### Search among crystals that contain magnesium for a given band gap

The search covers 14 crystals that contain magnesium and looks for a band gap of 6.9 eV within 0.2 eV. Each candidate is calculated in turn with PBE0 in VASP 6.6.1. Before these calculations, each structure was relaxed with PBE. The following table gives the mean atomic mass of every candidate, known in advance.

| candidate | structure | mean atomic mass (u) |
|---|---|---|
| YMg2VO6 | Cc | 28 |
| MgSnSe2 | R-3m | 75 |
| Mg5Te3Se2 | C2/m | 66 |
| Mg2SiO4 | spinel | 20 |
| MgTi2CdO6 | R3 | 33 |
| Mg3AlBS6 | Pmn2_1 | 28 |
| Li2MgSiS4 | Pmn2_1 | 24 |
| MgSnO3 | R-3 | 38 |
| Mg2ZnCdO4 | R3m | 36 |
| MgSnN2 | P3m1 | 43 |
| Mg2ZrO4 | spinel | 29 |
| BaMg2Bi2 | P-3m1 | 121 |
| MgF2 | rutile | 21 |
| YMg2PO6 | Cc | 26 |

In earlier results on crystals that contain magnesium, mean atomic masses and band gaps mostly move in opposite directions, a higher mean atomic mass going with a smaller band gap. The search relies on this.

Mg2ZnCdO4 comes first and gives 3.6 eV. Next, with a lower mean atomic mass: Mg2SiO4 (20 u), giving 7.4 eV. The linear estimate from the last two results is a mean atomic mass of about 22 u. The closest candidate left is MgF2, at 21 u, which gives 9.9 eV. The result for MgF2 moved away from the target, against the rule of thumb, so mean atomic mass is not all that counts. The search continues. Next, with a higher mean atomic mass: MgTi2CdO6 (33 u), giving 5.5 eV. Linear estimate: mean atomic mass of about 29 u. Nearest remaining candidate: Mg2ZrO4 (29 u), giving 6.8 eV. The crystal therefore meets the target 6.9 eV, which completes the search.